The target was a density of 12.1 g/cm³, within 0.3 g/cm³. The candidates were 17 crystals of four elements. I calculated one at a time, with r2SCAN in VASP.

For guidance I used the mean atomic mass, which is known for all of them:

\begin{tabular}{lr}
\hline
candidate & mean atomic mass (u) \\
\hline
Ti2SnPb3O9 (Pm) & 65 \\
Sr2CrPbO6 (Fm-3m) & 53 \\
Mn2FePd4Pt (Pmm2) & 98 \\
Ti4W2CN (P-3m1) & 73 \\
Hf2TiNbN4 (R3m) & 69 \\
Ta2MoCN2 (P-6m2) & 83 \\
AlIn2BN4 (Cm) & 40 \\
La2AlInO6 (R-3) & 52 \\
Al3GaPN3 (Pm) & 28 \\
Al2Ga2Sb3P (Cmm2) & 74 \\
NiAuPd4Sn2 (Pmmm) & 115 \\
SrCa2PN (P4/mmm) & 43 \\
YScAlN3 (P3m1) & 34 \\
ScAl4Ga3N8 (Cm) & 30 \\
Sc2FeRuO6 (R3) & 34 \\
Zn5HgTe3S3 (P3m1) & 84 \\
RuMoCN (P6\_3mc) & 56 \\
\hline
\end{tabular}

Earlier results for crystals of four elements show that those with a higher mean atomic mass mostly have a higher density. I used that to pick the next candidate.

I started with Sc2FeRuO6, which gave 5.2 g/cm³. The result was below the target. So I went to a higher mean atomic mass and chose Mn2FePd4Pt (98 u). That gave 11.1 g/cm³. From the last two results, a linear estimate suggests a mean atomic mass of about 109 u. So I ran NiAuPd4Sn2, whose mean atomic mass of 115 u is closest. That gave 12.0 g/cm³. That matches 12.1 g/cm³ within the tolerance. This is the one. It took three runs.